**A target formation energy among crystals of space group P4/mmm**

Among 10 crystals of space group P4/mmm, we look for one with a formation energy of −3.3011 eV/atom within 0.1000 eV/atom, calculating the formation energy with r2SCAN in VASP for one candidate at a time.

Each candidate comes with a known mean atomic mass, collected in the table below.

| candidate | mean atomic mass (u) |
|---|---|
| Ca2TaSbO6 | 48 |
| AlPbAsSe | 97 |
| Ba3Ti2TaO9 | 56 |
| SnPb | 163 |
| Ca2TiNbO6 | 32 |
| TlCu4Se3 | 87 |
| LaPbBi2 | 191 |
| Ta5Mo3 | 149 |
| AuBi3 | 206 |
| ZrCrN2 | 43 |

Among crystals of space group P4/mmm, a higher mean atomic mass mostly goes with a higher formation energy, according to earlier results. The search uses this to pick the next candidate.

We calculate Ta5Mo3 first and obtain −0.1632 eV/atom. To bring the result down, we take a crystal with a lower mean atomic mass, namely Ca2TiNbO6 at 32 u. Its result is −3.2440 eV/atom. The value lies within the tolerance, so this is the crystal in question and no further candidates need checking.